The task is to find the strain along [001] under uniaxial stress at which RbBr (rock salt) has an effective hole mass of 1.223 mₑ, to within 0.007 mₑ. The calculations use PBEsol in ABINIT 10.8.3. Keep in mind that runs exist only for -3, -2, -1 and 0 %, so the answer must be one of these settings.

Run one is made at 0 %. It gives 1.352 mₑ. The search began at one boundary of the settings, where the value proved too high. Moving to the only side left, it tries -1 % and finds 1.336 mₑ.

The last step went the right way but not far enough, so the next run goes further, to -2 %. It gives 1.319 mₑ. Going on in the same direction, the next calculation is at -3 %. It gives 1.220 mₑ. This is within the tolerance, so the search ends here.